## ZnO (zinc blende): setting the band gap by varying the thickness of a film with (110) faces

At which thickness of a film with (110) faces does the band gap of ZnO (zinc blende) come to 1.237 eV, within 0.020 eV? This was determined from PBE calculations in VASP. The available settings are limited to 4.9, 6.5, 8.2 and 9.8 Å.

The initial run was done at 9.8 Å and yields 1.150 eV. 6.5 Å was taken next, giving 1.352 eV. This follows because the first run, made at an extreme setting, was too low, so only settings on one side were left. The results at 6.5 Å and 9.8 Å bracket the target. A run at 8.2 Å, between the two, yields 1.234 eV. That lies within the tolerance, and no further runs were needed.

The table below lists every run mentioned above, in the sequence in which the runs were made.

```
thickness (Å)  band gap (eV)
9.8                    1.150
6.5                    1.352
8.2                    1.234
```